It is to be determined at which pressure a minimum direct gap of 1.68 eV ± 0.01 eV is obtained for WMoS4 (P-6m2). rev-vdW-DF2 calculations are run in Quantum ESPRESSO 7.5 for this. The crystal structures had been relaxed with PBE+D3(BJ) before these calculations. The runs are restricted to 0, 1.5, 3 and 6 GPa.

At 0 GPa, a value of 1.55 eV is found in the first run.

Too low a value was returned by the first run, made at an extreme setting. This left settings on a single side, of which 3 GPa was taken next. It gave 1.62 eV.

Linear estimation from the last two runs points to about 5.6 GPa, so 6 GPa is used as the nearest setting. This yields 1.68 eV.

Since the tolerance is satisfied, the search stops at this point, after three runs.